A hunt through crystals that contain gallium for a target formation energy

Among 10 crystals that contain gallium, we calculate the formation energy of one candidate at a time with PBE+U in VASP, looking for one within 0.090 eV/atom of -1.461 eV/atom. Earlier calculations already give the volume per atom of each candidate, as listed below.

```
candidate     structure  volume per atom (Å³)
Eu2Y4Ga17Ag5       C2/m                  19.9
V3Ga2InO9          P2_1                  11.7
La3VGa5O14         P321                  13.4
Li3Mn2GaO6         C2/m                   9.5
MnGaB3O7           Cmme                   8.8
Na2LiGdGa8       P6/mmm                  21.0
Ga2In2Ni2O9        Pbam                  13.9
Eu4Ga16Co3       P4/mmm                  18.7
EuGaRh2        P6_3/mmc                  18.5
LiV2GaO7             C2                  12.4
```

Earlier results for crystals that contain gallium offer a useful guide: those with a larger volume per atom mostly have a higher formation energy as well.

1. Our first calculation, for Eu4Ga16Co3, gives -0.358 eV/atom.
2. That is too high, so the next pick has a smaller volume per atom: Ga2In2Ni2O9, at 13.9 Å³. It gives -1.498 eV/atom.

That settles it: this crystal is the one we were after.